For CrAgTeSe (R3m), the biaxial strain in the (0001) plane required for a mean nearest-neighbour distance of 2.4449 Å within 0.0006 Å is located by successive PBEsol runs in VASP. Calculations are available only at the following settings: -3, -1.5, 0, +1.5 and +3 %.

An initial run at 0 % gives 2.4500 Å.

It is known that stretching a crystal usually moves its atoms apart. As the value so far is too high, the search moves to -1.5 %, which gives 2.4447 Å.

As this is within tolerance of the target value, no further runs are needed.